The question here is which biaxial strain in the (010) plane sets the volume per atom of Zr2SiGeO8 (Pmmm) to 10.890 Å³, within 0.010 Å³, and we answer it with PBEsol calculations in Quantum ESPRESSO. Only the settings -1.5, -1, -0.5 and 0 % are open to calculation.

We start at −1.5 % and obtain 10.614 Å³. The current result is too low. It is known that stretching a crystal usually gives it more volume. The search accordingly steps to −0.5 %, where the value becomes 10.795 Å³.

From a linear estimate through the last two runs, the target lies at about +0.02 %. The closest setting we can use is 0 %, which gives 10.885 Å³. The value falls within the tolerance, and the search concludes here.